Target: a minimum direct gap of 1.877 eV, with a tolerance of 0.100 eV. Candidates: 12 crystals that contain tin. Each is calculated in turn with WC in FLEUR. Structural relaxation was done beforehand, with r2SCAN. The mean atomic mass of each candidate is already known and listed below:

```
candidate     structure  mean atomic mass (u)
Ca3SnSe4           Pmmm                 69.35
KSnSb            P6_3mc                 93.19
Sn3N4             I-43d                 58.88
Sn2PbTe3          P-3m1                137.90
CePdSn     half-Heusler                121.75
SrCdSn2P4           I-4                 70.17
CsSnI2Br         P4/mmm                117.06
NaSn2BiO6        P4/mmm                 56.54
Ba2TiSnO6         Fm-3m                 53.72
TiGe2SnO6         Fm-3m                 40.78
HfSnO4             R-3m                 60.20
NaLaSn2O6        P4/mmm                 49.53
```

For crystals that contain tin, earlier results show that the minimum direct gap is mostly smaller where the mean atomic mass is higher. We let this guide the search.

1. The calculation for SrCdSn2P4, our first candidate, gives a minimum direct gap of 0.214 eV.
2. That's too low, so next is a crystal with a lower mean atomic mass: TiGe2SnO6, at 40.78 u. It gives 1.816 eV.

This crystal meets the target, and the search ends after two runs.